Screening single layers by electron affinity

The question: which of 11 single layers has an electron affinity of 4.88 eV, within 0.10 eV? The electron affinity is calculated with revPBE+D3(BJ) in CP2K, one candidate at a time. The following table lists the band gap of the candidates. All values come from earlier calculations.

```
candidate,band gap (eV)
CdBr2,3.416
GeSnSe2S2,0.351
Bi4Te3Se3,1.034
BrO3,0.740
CdI2,2.485
BSb,0.363
AlN,3.145
PbO,2.565
BiIO,1.639
SnS2,1.555
Bi2S3,1.196
```

For single layers, band gap and electron affinity tend to move in opposite directions. A larger band gap mostly means a smaller electron affinity. This trend steers the search. The search begins with PbO, which gives 2.00 eV. The result is too low. BrO3 has a smaller band gap, namely 0.740 eV. It comes out at 7.38 eV. Drawing a straight line through the last two results gives about 1.588 eV for the band gap. Of those left, SnS2 (1.555 eV) is nearest: 5.40 eV. Linear estimate from the last two results: band gap about 1.769 eV. Closest remaining candidate BiIO (1.639 eV) gives 4.83 eV. This is the crystal we wanted. No further candidates are needed.